This search sought the biaxial strain in the (0001) plane giving SiC (P6_3mc) a density of 3.233 g/cm³, within 0.009 g/cm³. All runs used PBE with VASP. Runs were possible only at -3, -2, -1 and 0 %.

A first calculation at 0 % returned 3.172 g/cm³.

The value so far was too low. Since stretching a crystal usually lowers its density, the next run used -1 %, which gave 3.230 g/cm³. This was within the tolerance, and the search for 3.233 g/cm³ ended after two runs.